## Search over volume per atom for a target pressure in Be (Pm-3m)

This entry records the search for the volume per atom at which the pressure of Be (Pm-3m) reaches 0.8 GPa, within 1.0 GPa. Each run is an LDA calculation performed in VASP. Calculations are available only at the following settings: 4.977, 8.838, 9.82 and 10.26 Å³.

The search begins at 4.977 Å³, where the result is 161.8 GPa. So far the result is too high. It is known that a smaller volume means a higher pressure. The search therefore moves to 9.82 Å³, which yields 0.2 GPa. This is close enough to the target of 0.8 GPa to satisfy the tolerance. The search therefore ends, having required two runs.